**Finding the thickness of a film with (110) faces that gives CdS (zinc blende) the wanted electron affinity**

We want the thickness of a film with (110) faces at which CdS (zinc blende) has an electron affinity of 4.14 eV, within 0.03 eV. The calculations for this are done with PBEsol in Quantum ESPRESSO. The available settings are 4.2, 6.2, 8.3 and 10.4 Å, and runs can only be done at these values.

We start at 10.4 Å and get 4.43 eV.
Here is what we know so far: the first run used the end of the range, and its value is too high. The remaining settings all lie on one side of it. Trying 8.3 Å next, we get 4.36 eV.
That was the right direction, but we are still short of the target. Going on to 6.2 Å gives 4.14 eV.
This falls within the tolerance, so the search is finished.